### Biaxial strain in the (001) plane needed for a chosen volume per atom in FeMoSi2 (P2_1)

We look for the biaxial strain in the (001) plane at which FeMoSi2 (P2_1) has a volume per atom of 13.321 Å³, within 0.020 Å³. The runs use MACE-MPA-0 in MACE. We can only run the calculations at -1, 0, +1 and +2 %.

A first calculation at -1 % returns 12.854 Å³. The value so far is too low. Since stretching a crystal usually gives it more volume, the next setting is 0 %. It gives 13.002 Å³. The linear estimate is about +2.2 %. We use +2 %, the nearest setting, and obtain 13.317 Å³. That matches 13.321 Å³ within the tolerance, and the search is done.